Using rev-vdW-DF2 in CP2K 2026.2, I looked for the biaxial strain in the (001) plane that brings the density of Ru2BrCl5 (Amm2) to 4.33 g/cm³, to within 0.02 g/cm³. Keep in mind that we can run it at -3, -1.5, 0, +1.5 and +3 %, and at no other setting.

I started at 0 %, which gave 4.16 g/cm³.

Up to now the value is too low. It is known that stretching a crystal usually lowers its density. Following that, the search moves on to -1.5 %, where the result is 4.24 g/cm³.

A straight line through the last two runs reaches the target at about -3.2 %. The nearest setting available is -3 %, which gave 4.33 g/cm³.

This result is close enough to 4.33 g/cm³, so no further runs are needed. The search took three runs in total.